### Choosing among crystals of three elements by elastic constant C44

Among 11 crystals of three elements, which one has an elastic constant C44 of 65.28 GPa, to within 3.00 GPa? Each candidate is calculated in turn with PET-MAD-S 1.6, using UPET. The following table gives the volume per atom for each candidate, as found in earlier calculations.

| candidate | structure | volume per atom (Å³) |
|---|---|---|
| WSi3C4 | P3m1 | 10.88 |
| InAgO2 | R-3m | 14.74 |
| Al3Cu4Ag3 | P3m1 | 14.48 |
| TaGeC2 | P6_3mc | 13.24 |
| Cs4SnS4 | P-43m | 38.37 |
| Ge4SnC | P3m1 | 21.02 |
| La3YC | Pm-3m | 30.32 |
| ZnGeSe2 | R-3m | 20.53 |
| Al6Cu2Ru | P-3m1 | 16.23 |
| YFe2Si2 | I4/mmm | 14.74 |
| MgGeO3 | R-3 | 9.71 |

Earlier results for crystals of three elements show that those with a larger volume per atom mostly have a lower elastic constant C44, and we use this to guide the choice. For WSi3C4, the first candidate, the calculated elastic constant C44 is 103.32 GPa. This is too high, so the next candidate should have a larger volume per atom: Ge4SnC, with 21.02 Å³. It gives 34.54 GPa. A linear estimate from the last two results suggests a volume per atom of about 16.49 Å³. Among those left, Al6Cu2Ru is nearest, with 16.23 Å³. Its result is 46.57 GPa. The result is below the target, so we move to a crystal with a smaller volume per atom. We choose TaGeC2 (13.24 Å³), which gives 64.08 GPa. The target of 65.28 GPa is met within the tolerance, so this is the crystal we wanted.